Target: a Grüneisen parameter of 3.053 for Pt3Sn (Cu3Au type), within 0.020. Calculations with PBEsol in VASP search over pressure. Available settings for runs: 0, 3, 6, 9 and 12 GPa, and none in between.

At 0 GPa, the result is 3.183.

The first run used the extreme setting and gave a value that is too high, so only settings on one side remain. The next is 3 GPa, which gives 3.043. This is within tolerance of the target, 3.053, and the search ends after two runs.